Here I determine the strain along [0001] under uniaxial stress at which AlH3 (R-3c) reaches a minimum direct gap of 3.478 eV, within 0.020 eV, by calculation with HSE06@PBE in GPAW. All structures were first relaxed with PBE, and I used them as they were. The settings available to me are -2, -1, 0, +1 and +2 %, and nothing in between.

I start at 0 %, which gives 3.375 eV. This is too low, and one run does not tell me which way to go, so I try -2 %. It gives 3.554 eV. From the last two points, a straight line gives roughly -1.2 %. The closest setting I can use is -1 %, and it gives 3.471 eV. This is within the tolerance, so the search ends here after three runs.